Search over 12 crystals that contain tin for a bulk modulus of 153 GPa, within 7 GPa. Method: SevenNet-0+D3(BJ). Program: SevenNet. One candidate per run. From earlier calculations, the candidates have the following values of formation energy.

<table>
<tr><th>candidate</th><th>structure</th><th>formation energy (eV/atom)</th></tr>
<tr><td>PtSn2SeS5</td><td>Cm</td><td>-0.49</td></tr>
<tr><td>SnSiO4</td><td>Pmmm</td><td>-2.04</td></tr>
<tr><td>BaSrTiSnO6</td><td>Pmmm</td><td>-2.80</td></tr>
<tr><td>TiNiSn</td><td>half-Heusler</td><td>-0.58</td></tr>
<tr><td>TiSnS4</td><td>P3m1</td><td>-0.95</td></tr>
<tr><td>Ga4SiSnO10</td><td>Amm2</td><td>-1.99</td></tr>
<tr><td>Zr2SiSnO8</td><td>Imm2</td><td>-2.71</td></tr>
<tr><td>MgZnSn2O6</td><td>R3</td><td>-1.94</td></tr>
<tr><td>GeSn2Se6</td><td>P-31m</td><td>-0.36</td></tr>
<tr><td>RbKSn2O3</td><td>R-3m</td><td>-1.54</td></tr>
<tr><td>SnSiO4</td><td>R-3m</td><td>-1.85</td></tr>
<tr><td>MgSn5O6</td><td>P4mm</td><td>-1.53</td></tr>
</table>

For crystals that contain tin, earlier results indicate that the bulk modulus is mostly lower where the formation energy is higher. The search uses this to decide which candidate to try. The first candidate is MgSn5O6. Its bulk modulus is 25 GPa. Too low. Next is a crystal with a lower formation energy, BaSrTiSnO6 at -2.80 eV/atom. Result: 156 GPa. That matches 153 GPa. Search done after two runs.